The task in this exercise is to find the biaxial strain in the (001) plane that brings the density of La3Ni2B2N3 (I4/mmm) to 7.409 g/cm³, to within 0.020 g/cm³, using PBEsol as implemented in Quantum ESPRESSO. Calculations are available only at the following settings: -2.4, -1.2, 0, +1.2 and +2.4 %.

At 0 %, the first result is 7.239 g/cm³. The value so far is too low. Because stretching a crystal usually lowers its density, the next setting should lie on the side this indicates, so we try −1.2 %. It gives 7.329 g/cm³. A straight line through the last two runs reaches the target at about −2.3 %. The nearest available setting is −2.4 %, which gives 7.404 g/cm³. With this result inside the tolerance, the search ends after three runs.